Using UPET with PET-OMAD-S, we change the pressure for Rb2Se (antifluorite) until its volume per atom lies within 0.30 Å³ of 39.56 Å³. The available settings are 0, 1, 2 and 4 GPa, and no others.

At 0 GPa, the first result is 41.89 Å³.

The current result is too high. Because pressure lowers the volume per atom, the step goes to 2 GPa. It gives 37.76 Å³.

A straight line through the last two results points to roughly 1.1 GPa. We take 1 GPa, the nearest setting available, and get 39.60 Å³.

The result is close enough to 39.56 Å³, and the search ends here.